Finding the strain along [1-100] under uniaxial stress that gives Ti2ZnNiO6 (R3) the right mean nearest-neighbour distance

At what strain along [1-100] under uniaxial stress does Ti2ZnNiO6 (R3) arrive at a mean nearest-neighbour distance of 1.9090 Å, give or take 0.0006 Å? The search below answers this with SevenNet-0 calculations in SevenNet 0.13.0. Runs are available at -3, -2, -1 and 0 % and at no other settings.

The first run, at 0 %, gives 1.9172 Å. It is known that stretching a crystal usually moves its atoms apart. Since the value found so far is too high, the search shifts accordingly to -1 %, where the result is 1.9131 Å. Fitting a straight line to the last two points puts the target near -2.0 %. At -2 %, the nearest setting available, the result is 1.9092 Å. This is within the tolerance of the target value, so no further runs are needed.